At which share of Mg replaced by Cd does the transverse speed of sound of MgO (rock salt) reach 2.38 km/s, within 0.20 km/s? Calculations with PBE+D3 in CP2K 2026.2 answer this. Runs can be performed at 0, 25, 50, 75 and 100 % and at no other setting.

First run: 50 %, with 3.39 km/s. The result exceeds the target, and one run cannot show the way, so a run at 100 % follows. It yields 2.35 km/s. The target 2.38 km/s is met within the tolerance, which ends the search after two runs. Interpolation between the runs puts exactly 2.38 km/s at about 98.6 %.